# Search over pressure for a given lattice parameter a in WMoS4 (C2/m)

PET-OMAD-S+D3(BJ) calculations in UPET 0.3.1 are used to find at which pressure the lattice parameter a of WMoS4 (C2/m) equals 23.78 Å, within 0.04 Å. Calculations can be carried out only at the following settings: 0, 1.5, 3 and 6 GPa.

Starting at 0 GPa, the result is 24.07 Å. At this stage the value is too high. Given that pressure usually shortens the lattice parameters, 3 GPa is the setting to try next, and it gives 23.57 Å. Drawing a straight line through the last two results points to about 1.7 GPa. At 1.5 GPa, the nearest setting available, the result is 23.80 Å. The search is complete, since this value is within the tolerance.

For reference, the complete set of runs is collected here in the order they were made.

```
pressure (GPa)  a (Å)
0               24.07
3               23.57
1.5             23.80
```